### Finding the thickness of a film with (11-20) faces that gives VInC2 (R3m) a chosen mean nearest-neighbour distance

Goal: a mean nearest-neighbour distance of 1.9144 Å for VInC2 (R3m), within 0.0008 Å, by choosing the thickness of a film with (11-20) faces. Method: PBEsol, run in VASP. Only the settings 5.1, 6.8, 8.5 and 10.2 Å are open to us.

The first run, at 8.5 Å, gives 1.9216 Å. The value lies above the target. One point does not fix the direction. So we try 5.1 Å next, which gives 1.9067 Å. The target lies between the results at 5.1 Å and 8.5 Å. So the next run is at 6.8 Å, between the two. It gives 1.9144 Å. At 6.8 Å the result is 1.9144 Å, close enough to 1.9144 Å. We stop here, after three runs.

The table lists every run described above, in the order in which it was made.

| thickness (Å) | mean nearest-neighbour distance (Å) |
|---|---|
| 8.5 | 1.9216 |
| 5.1 | 1.9067 |
| 6.8 | 1.9144 |